At which biaxial strain in the (001) plane does the mean nearest-neighbour distance of Cu2ZnSnSe4 (I-42m) reach 2.473 Å, within 0.001 Å? I answer this question with calculations using PBE in Quantum ESPRESSO. Calculations are available only at the following settings: 0, +1.5, +3 and +4.5 %.

I started the search at 0 %, where the value comes out as 2.465 Å.
The value so far is too low. Since stretching a crystal usually moves its atoms apart, I move to +1.5 %, which gives 2.473 Å.
This lies within the tolerance of the target, so I end the search here, after two runs.